## Adjusting the biaxial strain in the (010) plane to reach a target mean nearest-neighbour distance in Al2Ga2SbAs2P (Aem2)

For Al2Ga2SbAs2P (Aem2), the aim was to find the biaxial strain in the (010) plane at which the mean nearest-neighbour distance reaches 2.3832 Å, to within 0.0030 Å. The calculations were made with r2SCAN in VASP. As it stands, we can compute results at -4.5, -3, -1.5 and 0 % and at no other settings.

At 0 %, the first calculation gave 2.4475 Å. It is known that stretching a crystal usually moves its atoms apart. As the value was too high, the next run used -1.5 %, and the result was 2.4254 Å. On a straight line through the two latest runs, the target falls at about -4.4 %. The run at -4.5 %, the closest available, gave 2.3835 Å. As this is within the tolerance, no further runs were needed. The search took three runs in total.